**Target band gap: a search among crystals of space group R-3**

Among 10 crystals of space group R-3, we look for one whose band gap lies within 0.20 eV of 4.46 eV. The calculations use Quantum ESPRESSO 7.5 at the r2SCAN level, one candidate at a time. Structural relaxation was carried out separately, using PBEsol, before the properties were calculated. For all candidates, the mean atomic mass is available in advance:

| candidate | mean atomic mass (u) |
|---|---|
| Cu2IrReN6 | 59 |
| CdPtH6 | 39 |
| NaNbO3 | 33 |
| HfAg2MoO6 | 59 |
| HfZnO3 | 58 |
| Li8HfO6 | 22 |
| MgTiO3 | 24 |
| LiTaO3 | 47 |
| FeNi3S8 | 41 |
| MgSiO3 | 20 |

The choice of candidate is guided by earlier results for crystals of space group R-3: in these, the mean atomic mass and band gap mostly move in opposite directions, so a higher mean atomic mass points to a smaller band gap.

The first candidate is Li8HfO6, with a calculated band gap of 5.76 eV. Too high. The next choice is NaNbO3, whose mean atomic mass of 33 u is higher, and it yields 4.60 eV. With this result inside the tolerance, the crystal sought has been found.